**Screening crystals that contain tellurium for a given maximum zone-centre phonon frequency without LO shift**

Among 13 crystals that contain tellurium, which has a maximum zone-centre phonon frequency without LO shift of 463 cm⁻¹, within 80 cm⁻¹? To find out, we calculated the maximum zone-centre phonon frequency without LO shift of one candidate at a time with r2SCAN+D3(BJ) in the unnamed code. From earlier calculations, the mean nearest-neighbour distance of each candidate is known. We list these values here.

```json
[
  {"candidate": "BiTeBr", "structure": "P6_3mc", "mean nearest-neighbour distance (Å)": 3.048},
  {"candidate": "Sb4TeSe5", "structure": "Cm", "mean nearest-neighbour distance (Å)": 2.830},
  {"candidate": "As2TeH4C", "structure": "P2_1/c", "mean nearest-neighbour distance (Å)": 1.596},
  {"candidate": "WTeSe", "structure": "P-6m2", "mean nearest-neighbour distance (Å)": 2.627},
  {"candidate": "Cd4Hg2Te3Se3", "structure": "P3m1", "mean nearest-neighbour distance (Å)": 2.703},
  {"candidate": "BiTeI", "structure": "P3m1", "mean nearest-neighbour distance (Å)": 3.118},
  {"candidate": "HfTiTe6", "structure": "Pm", "mean nearest-neighbour distance (Å)": 2.842},
  {"candidate": "BiTeF", "structure": "P6_3mc", "mean nearest-neighbour distance (Å)": 2.692},
  {"candidate": "TeH3C4", "structure": "P2_1/c", "mean nearest-neighbour distance (Å)": 1.242},
  {"candidate": "Zr3Te5Se", "structure": "R3", "mean nearest-neighbour distance (Å)": 2.804},
  {"candidate": "Te2C", "structure": "Pbcn", "mean nearest-neighbour distance (Å)": 1.904},
  {"candidate": "SrPtTeO6", "structure": "P312", "mean nearest-neighbour distance (Å)": 2.013},
  {"candidate": "Bi2TeS2", "structure": "R-3m", "mean nearest-neighbour distance (Å)": 2.842}
]
```

For crystals that contain tellurium, earlier results indicate that the maximum zone-centre phonon frequency without LO shift is mostly lower where the mean nearest-neighbour distance is larger. The choice of candidates follows this trend.

A first calculation for BiTeF gives 216 cm⁻¹.

The result falls short of the target, which points to a crystal with a smaller mean nearest-neighbour distance. For WTeSe, with 2.627 Å, the value is 298 cm⁻¹.

The value lies below the target. A crystal with a smaller mean nearest-neighbour distance is therefore next: Te2C, whose mean nearest-neighbour distance is 1.904 Å. It gives 1132 cm⁻¹.

The value lies above the target. A crystal with a larger mean nearest-neighbour distance is therefore next: SrPtTeO6, whose mean nearest-neighbour distance is 2.013 Å. It gives 682 cm⁻¹.

Taken together, the results so far and the rule that guided the search place the wanted crystal at a mean nearest-neighbour distance between 2.013 Å and 2.627 Å. None of the candidates not yet computed falls within this interval, so the search ends here. The closest result was obtained for WTeSe, at 298 cm⁻¹.